Target: an in-plane stress of -2.9 GPa (within 0.6 GPa) for NiCu5 (C2/m). The biaxial strain in the (001) plane is varied and each setting is calculated with EAM in LAMMPS. The entries for this crystal cover -2, -1, +1 and +2 % and no other settings.

The search begins at +2 % with a result of 5.2 GPa.

The last result is too high. As more stretching needs more tensile stress, the next candidate is -1 %, whose run gives -3.1 GPa.

The result meets the target of -2.9 GPa within the tolerance. The search is complete.

Exactly -2.9 GPa would lie at about -0.93 %, interpolated between the runs.